**Finding a crystal with a chosen mean nearest-neighbour distance among crystals of four elements**

This search covers 13 crystals of four elements. The goal is a mean nearest-neighbour distance of 2.4891 Å, within 0.0300 Å. Candidates are calculated one at a time with PBEsol in VASP 6.6.1. Each candidate comes with a known mean atomic mass. Here are the values.

```
candidate            mean atomic mass (u)
ScV2AgO6 (I-42m)                    35.07
ZrSi2GeO8 (C2)                      29.00
Mg2GeSnAs4 (I-4)                    67.45
NbSn2SbO6 (Pmm2)                    54.81
Sc4ZnCdO8 (R3m)                     34.69
ZrZn4As2P2 (P4/mmm)                 62.73
In8Co2AgAu (P422)                  111.77
ScHf2TaO8 (I-4)                     59.24
YbGdAl2O6 (P-3m1)                   48.03
Sc2AlGaSb4 (P3m1)                   84.21
HfTiTaN3 (P-3m1)                    74.89
MnFe2CoB2 (Cm)                      41.20
Al2Ga4SbP5 (Cm)                     50.79
```

The choice is guided by earlier results for crystals of four elements. In those, the mean atomic mass and the mean nearest-neighbour distance mostly increase together. A higher mean atomic mass therefore points to a larger mean nearest-neighbour distance.

1. We begin with MnFe2CoB2, which gives 2.1057 Å.
2. The last result is too low. We therefore try Mg2GeSnAs4, whose mean atomic mass of 67.45 u is higher. This gives 2.5061 Å.

This crystal meets the tolerance. The search ends after two runs.